Finding a prescribed ionisation energy within films that contain oxygen

The task is to find, among 8 films that contain oxygen, a crystal whose ionisation energy is 6.28 eV, with a tolerance of 0.10 eV. Each candidate is calculated in turn using r2SCAN+D4 in the unnamed plane-wave code.

The table below lists the band gap of each candidate, taken from earlier calculations.

```
candidate        crystal structure    film  band gap (eV)
Ba2Sr2P2O(100)              I4/mmm   9.6 Å           0.92
LaCuO2(10-10)                 R-3m   6.7 Å           0.36
Li3Al2GaO6(010)               C2/m   8.5 Å           4.11
LaAlO3(11-20)                 R-3c  10.7 Å           4.26
Al2Ga2SiO8(001)               C2/m   7.5 Å           2.25
Sr3Al2O6(101)               I4/mmm  11.0 Å           2.84
KAg2AsO4(100)                I-42m  14.7 Å           0.90
Zn2GaNO2(100)               Cmc2_1   9.6 Å           1.90
```

Within films that contain oxygen, earlier calculations suggest that a larger band gap usually comes with a higher ionisation energy. That tendency guides which candidate is tried next. For the first candidate, Ba2Sr2P2O(100), the ionisation energy comes out at 2.23 eV. As the result lies below the target, the next choice is LaAlO3(11-20), with a larger band gap of 4.26 eV. It gives 6.45 eV. Assuming a straight line through the last two results gives an estimated band gap of 4.13 eV. Of the candidates still open, Li3Al2GaO6(010), with 4.11 eV, is closest. It gives 6.27 eV. The result fits the target, so this is the crystal in question. In all, three runs were made.